At which strain along [100] under uniaxial stress does Si4Ge5Sn (I-4) attain a volume per atom of 23.76 Å³ within 0.01 Å³? I address this question with GFN1-xTB in tblite 0.8.0. The settings available to me were -1, 0, +1 and +2 %, and I have no results in between.

The initial run at 0 % gives a value of 23.85 Å³. At this point my result was too high. It is known that stretching a crystal usually gives it more volume, so the next setting I chose was -1 %, and it yielded 23.76 Å³. The result agrees with 23.76 Å³ within the tolerance, which concluded the search. In total I made two runs.